**Tuning the maximum zone-centre phonon frequency without LO shift of FeS2 (Pa-3) by pressure**

We search for the pressure that brings the maximum zone-centre phonon frequency without LO shift of FeS2 (Pa-3) to 500.4 cm⁻¹. The tolerance is 3.0 cm⁻¹. All runs use PBEsol in VASP. The runs are limited to 0, 5, 10, 15 and 20 GPa.

At 0 GPa, the first run yields 441.5 cm⁻¹. The first run at an extreme setting gave a value that was too low. This leaves settings on one side only. We therefore try 5 GPa. The result is 458.5 cm⁻¹. A linear estimate from the last two runs points to about 17.3 GPa. We run at 15 GPa, the closest setting available. The result is 488.0 cm⁻¹. The last two runs, joined by a straight line, hit the target near 19.2 GPa. The closest available setting is 20 GPa, which gives 501.2 cm⁻¹. The tolerance is met, so the search ends. It took four runs in total.